**Selecting a crystal with a target density from crystals of space group P4/nmm**

To identify a crystal with a density of 2.692 g/cm³ (tolerance 0.200 g/cm³) among 12 crystals of space group P4/nmm, PBE calculations were run in VASP for one candidate at a time.

The following table gives the mean atomic mass of each candidate, which was available beforehand.

```
candidate  mean atomic mass (u)
Sn3O2                      77.6
LaAgSb2                   122.6
NaTa                      102.0
CoBiC                      93.3
Zn2S                       54.3
PtSb2                     146.2
Ba2Be                      94.6
BiClO                      86.8
KMoC                       49.0
Zn2P                       53.9
LaCuSb2                   111.5
CsBr2                      97.6
```

Candidates were selected using the trend found earlier for crystals of space group P4/nmm: a higher mean atomic mass mostly came with a higher density.

1. Starting with Zn2P, we obtained 5.232 g/cm³.
2. The value was above the target. A crystal with a lower mean atomic mass, KMoC at 49.0 u, was calculated next and yielded 2.791 g/cm³.

This value agreed with the target of 2.692 g/cm³ within the tolerance, and the crystal was taken as the one sought.